# Selecting from crystals of space group P4/nmm that contain bismuth by lattice parameter a

This workflow searches 10 crystals of space group P4/nmm that contain bismuth for one whose lattice parameter a equals 4.82 Å to within 0.04 Å, calculating candidates one after another with PET-MAD-S 1.6 in UPET.

Already known for every candidate, the mean atomic mass is given in the following table.

| candidate | mean atomic mass (u) |
|---|---|
| CuBiSO | 80 |
| CaCdBiF | 95 |
| CaZnBiF | 83 |
| RbZnBi | 120 |
| NaMgBi | 85 |
| NaZnBi | 99 |
| CsZnBi | 136 |
| CuBiSeO | 92 |
| BaCdBiF | 119 |
| CaMgBiF | 73 |

The choice is guided by earlier results for crystals of space group P4/nmm that contain bismuth, where the lattice parameter a is mostly larger when the mean atomic mass is higher.

For CaCdBiF, the first crystal calculated, the lattice parameter a is 4.37 Å.

With the last result too low, RbZnBi is chosen next for its higher mean atomic mass of 120 u. Its calculation gives 4.84 Å.

The result matches the target of 4.82 Å within the tolerance, so the search stops with this crystal.